At which biaxial strain in the (001) plane does the minimum direct gap of Ru2Ge3 (P-4c2) equal 0.33 eV, within 0.01 eV? r2SCAN calculations in GPAW are used to answer this. Runs are available at -0.75, 0, +0.75 and +1.5 % and at no intermediate or further settings.

Starting at 0 %, the calculated value is 0.44 eV.

Because the value is too high and one point does not give the direction, the next run is at +0.75 %. The result is 0.38 eV.

A linear estimate based on the last two runs gives +1.38 %. This is rounded to the nearest available setting, +1.5 %, which gives 0.33 eV.

This meets the target within the tolerance. The search stops here, with three runs made in total.

The runs described above are listed in the following table in order of execution.

```
strain (%),minimum direct gap (eV)
0,0.44
0.75,0.38
1.5,0.33
```